# The formation energy across crystals of space group Cm that contain phosphorus: locating a target value

We search 9 crystals of space group Cm that contain phosphorus for one with a formation energy of -0.187 eV/atom within 0.010 eV/atom, calculating formation energy with PBE in SIESTA for one candidate at a time.

Earlier calculations give the volume per atom of each candidate:

```
candidate      volume per atom (Å³)
AlGaInP3                       22.8
Al4SbP3                        23.1
AlIn5As4P2                     27.7
In4SbAs2P                      30.9
In4SbP3                        29.1
GaInSbP                        28.4
Al2In3Sb2P3                    27.9
Ga4SbP3                        23.3
Al5In3Sb4P2N2                  23.8
```

Among crystals of space group Cm that contain phosphorus, previous calculations indicate that those with a larger volume per atom mostly have a higher formation energy, which is used to select the next candidate.

The search starts with Al2In3Sb2P3: -0.248 eV/atom.

The last value lies below the target. Moving to a larger volume per atom, In4SbP3 (29.1 Å³) is calculated, and -0.171 eV/atom is obtained.

From a linear fit to the last two results, the target corresponds to a volume per atom near 28.9 Å³. GaInSbP, at 28.4 Å³, is calculated next: -0.183 eV/atom.

As this result lies within tolerance of the target value, this crystal is the one sought.